The thickness of a film with (111) faces at which the minimum direct gap of CdF2 (fluorite) reaches 5.470 eV within 0.007 eV is sought. It is determined by HSE06@PBE calculations with GPAW. Structures relaxed beforehand with PBE were used. Runs are restricted to 6.3, 9.5, 12.7 and 15.8 Å, and no other settings can be used.

The calculation at 9.5 Å yields 5.399 eV.

Since the result is too low and one run does not show the direction, 6.3 Å is tried next. The result is 5.473 eV.

The result at 6.3 Å, 5.473 eV, meets the target of 5.470 eV. Two runs were needed in total.